Which of 13 crystals of space group P-3m1 has an effective hole mass of 0.81 mₑ, give or take 0.05 mₑ? To answer this, we calculate the effective hole mass of one candidate after another, using PBEsol in the unnamed code.

For every candidate the band gap is known from earlier calculations, and the table below summarises these values.

```
candidate     band gap (eV)
HfTiO4                  3.6
CaMg2Bi2                0.5
HfSiO4                  4.0
Ba2Ti3PbO9              1.8
HfSnO4                  2.3
Hf2GeO6                 2.2
Ba5Ta2Nb2O15            3.2
Ca2ZnO3                 3.1
Sc2Se3                  1.1
Lu2O3                   3.8
LuScAl2O6               3.8
BaSrLi2Bi2              0.3
Ca2MgO3                 4.0
```

Since earlier results for crystals of space group P-3m1 show that those with a larger band gap mostly have a larger effective hole mass, we let the band gap guide our choice. We start with CaMg2Bi2, whose effective hole mass comes out as 0.09 mₑ. That falls short of the target, so we move to HfSnO4, which has a larger band gap of 2.3 eV. The calculation gives 1.62 mₑ. From the last two results, a linear estimate gives a band gap of roughly 1.3 eV. Among the candidates left, Sc2Se3 is nearest with 1.1 eV. The result is 0.64 mₑ. Too low. A crystal with a larger band gap should bring us closer, so we try Ba2Ti3PbO9 with 1.8 eV, which gives 0.79 mₑ. The search among the crystals is complete, since this one meets the target of 0.81 mₑ.